# Finding the share of Pb replaced by Hg that gives SnPb3S4 (Cmmm) a chosen volume per atom

The goal is to find the share of Pb replaced by Hg that gives SnPb3S4 (Cmmm) a volume per atom of 22.369 Å³, within 0.200 Å³. Calculations with PBEsol in the unnamed plane-wave code are used for this. The calculations can only be done at 0, 33.3, 66.7 and 100 %.

At 33.3 %, the first run gives 23.729 Å³.
The first result is too high. It is not yet clear which way to go. To find out, a run at 0 % follows. It gives 25.213 Å³.
Following a straight line through the last two points, the target lies near 64 %. The next run is therefore at 66.7 %. It gives 22.244 Å³.
The target of 22.369 Å³ is met within the tolerance. The search took three runs.